Setting the strain normal to the plane of MnIn2SnTe4 (I-42m) through the biaxial strain in the (001) plane

Here is the question. At which biaxial strain in the (001) plane does the strain normal to the plane of MnIn2SnTe4 (I-42m) reach -0.842 %, within 0.100 %? We answer it with PBEsol calculations in VASP. There are runs at -1.6, -0.8, +0.8 and +1.6 %. Those are the only settings we can use.

The search begins at +0.8 %, which gives -0.583 %. The value came out too high. What we know is that a crystal that is stretched in a plane usually gets thinner across it. So +1.6 % is the sensible next step. It gives -1.117 %. The search ends without a match. The results for +0.8 % and +1.6 % lie on either side of -0.842 %. These settings are neighbours, and neither is within the tolerance. +0.8 % is closest, with -0.583 %. Between them, a straight line crosses the target at about +1.19 %.